This part of the data set records a search for the biaxial strain in the (0001) plane that brings the density of ZnO (wurtzite) to 5.79 g/cm³, to within 0.01 g/cm³, using calculations with LDA in CP2K. Runs can be carried out at 0, +1.5, +3 and +4.5 % and at no other settings.

The initial run is made at 0 % and gives 5.87 g/cm³.

The value so far was too high, and since stretching a crystal usually lowers its density, the search moved to +1.5 %, which gave 5.79 g/cm³. As this lies within the tolerance of the target, the search ended at this point.